At what share of S replaced by Te does the mean nearest-neighbour distance of CdHgSeS (R3m) come to 2.615 Å, within 0.006 Å? This is answered by calculations with PBEsol, carried out in Quantum ESPRESSO. Within this data set, results can only be looked up at 0, 25, 50, 75 and 100 %.

Starting at 75 %, the calculation gives 2.648 Å. This is too high. With one run it is not yet clear which way to go, so a second run is made at 25 %. It gives 2.594 Å. A linear estimate from the last two runs gives about 44 %. The next run is therefore at 50 %, the nearest available setting, and the result is 2.618 Å. This is within the tolerance, and the search ends after three runs.